# Which of the crystals that contain indium meets a target band gap?

From a pool of 12 crystals that contain indium, one candidate at a time is calculated with mBJ in VASP 6.6.1, with the goal of finding a band gap of 1.4 eV to within 0.1 eV. Structural relaxation was carried out beforehand at the PBE level. The mean atomic mass, already known for every candidate, is listed below.

```
candidate,structure,mean atomic mass (u)
AlGaInN3,Cm,42
GaInCdO4,R3m,52
InSb,wurtzite,118
ScInN2,P3m1,47
Sc3InO6,R3,35
GaInO3,P6_3/mmc,47
Al2InBN4,Pm,29
InAlN2,R3m,42
AlInCdO4,R3m,45
InCuTeS,I2_12_12_1,85
In2SbP,Cm,96
InAgS2,I-42d,72
```

Previous results for crystals that contain indium reveal an inverse correlation: those with a higher mean atomic mass mostly exhibit a smaller band gap. This informs the order of evaluation. The search starts with Sc3InO6, yielding 5.6 eV. Since the result lies above the target, the next candidate should have a higher mean atomic mass. The choice is InSb (118 u), giving 0.2 eV. The last two results, joined by a straight line, point to a mean atomic mass of about 100 u. Among the candidates left, In2SbP is nearest, with 96 u, and gives 0.3 eV. With the value too low, a lower mean atomic mass is sought, and InAgS2 (72 u) is selected. It returns 1.4 eV. The target is reproduced within the tolerance, and this crystal is accordingly selected.